We want the biaxial strain in the (0001) plane that brings the density of Mg3Te2Se (P3m1) to 3.622 g/cm³, to within 0.005 g/cm³. Calculations with r2SCAN+D4 in VASP 6.6.1 are used to find it. Only the settings -1, -0.5, 0, +0.5 and +1 % can be used for runs.

A first run at +0.5 % yields 3.643 g/cm³.

The next run uses +1 %. It was chosen because the value so far is too high and because stretching a crystal usually lowers its density. The result is 3.622 g/cm³.

This meets the target: at +1 % the value is 3.622 g/cm³. The search took two runs.